## Locating the pressure that yields a desired Fermi velocity for CdAg (CsCl type)

For CdAg (CsCl type), we vary the pressure until the Fermi velocity matches 14.662 ×10⁵ m/s to within 0.010 ×10⁵ m/s, calculated with PBEsol in the unnamed plane-wave code. Only the settings 0, 1.5, 3 and 6 GPa are admissible for the calculations.

We start at 0 GPa and obtain 14.602 ×10⁵ m/s.
The opening run at the edge of the range produced a value that is too low. With one side excluded, the search continues at 3 GPa, which yields 14.711 ×10⁵ m/s.
Linear estimation from the two latest runs gives about 1.7 GPa. The nearest available setting is 1.5 GPa, which returns 14.658 ×10⁵ m/s.
This value falls inside the tolerance, which concludes the search.

The complete sequence of runs is given in the table below.

\begin{tabular}{lr}
\hline
pressure (GPa) & mean Fermi velocity (×10⁵ m/s) \\
\hline
0 & 14.602 \\
3 & 14.711 \\
1.5 & 14.658 \\
\hline
\end{tabular}